Tuning the volume per atom of LiTi2O4 (spinel) by biaxial strain in the (001) plane

For LiTi2O4 (spinel), the question is which biaxial strain in the (001) plane gives a volume per atom of 10.36 Å³ within 0.02 Å³. Each run is a PBEsol calculation in VASP 6.6.1. Calculations are available only at -1.5, -0.75, 0, +0.75 and +1.5 %.

The first run, at 0 %, gives 10.43 Å³. The current result is too high, and stretching a crystal usually gives it more volume. The search therefore moves to -1.5 %. This gives 10.27 Å³. By linear estimate from the last two runs, the target lies near -0.66 %. The run at -0.75 %, the closest setting available, gives 10.35 Å³. The result meets the target of 10.36 Å³ within the tolerance. The search is complete.